For TiCdAsP (R3m), the biaxial strain in the (0001) plane is sought at which the strain normal to the plane equals 3.254 % to within 0.300 %. The calculations use PBEsol in GPAW 26.7.0. Only the settings -2, -1, +1 and +2 % are available for runs.

A first run is made at -1 %. It gives 1.533 %. The value obtained is too low. Physically, a crystal that is stretched in a plane usually gets thinner across it. The search accordingly proceeds to -2 %, with a result of 3.060 %. The result lies within the tolerance of the target value, so the search is complete after two runs.